This search aims to find which of 8 crystals that contain bismuth reaches a maximum zone-centre phonon frequency without LO shift of 148.4 cm⁻¹, to within 8.0 cm⁻¹. The calculations use PET-OMAD-S in UPET 0.3.1, one crystal after another.

For every candidate, the mean nearest-neighbour distance is known from previous calculations, as the following table shows.

\begin{tabular}{lrr}
\hline
candidate & structure & mean nearest-neighbour distance (Å) \\
\hline
SrBiAsO6 & P312 & 1.98 \\
Al6BiSb5 & P-4m2 & 2.67 \\
TlBiTeSe & R3m & 3.05 \\
CaSnBi2 & P4/mmm & 3.41 \\
TlBiBr4 & Cmmm & 2.90 \\
In5BiSb4 & I-4m2 & 2.83 \\
NiBiSe & P2\_13 & 2.51 \\
AuPd2Bi & Heusler & 2.84 \\
\hline
\end{tabular}

In earlier calculations on crystals that contain bismuth, a larger mean nearest-neighbour distance has mostly been accompanied by a lower maximum zone-centre phonon frequency without LO shift, which gives the search a sensible direction.

To start with, SrBiAsO6 is calculated and gives 630.1 cm⁻¹. The value lies above the target. A larger mean nearest-neighbour distance is needed, and TlBiTeSe, with 3.05 Å, gives 126.0 cm⁻¹. A straight line through the last two results puts the target at a mean nearest-neighbour distance of about 3.00 Å. Of the crystals left, TlBiBr4 comes closest with 2.90 Å, and it gives 153.9 cm⁻¹. That is within the tolerance, so this crystal is the one the search was looking for, found after three runs.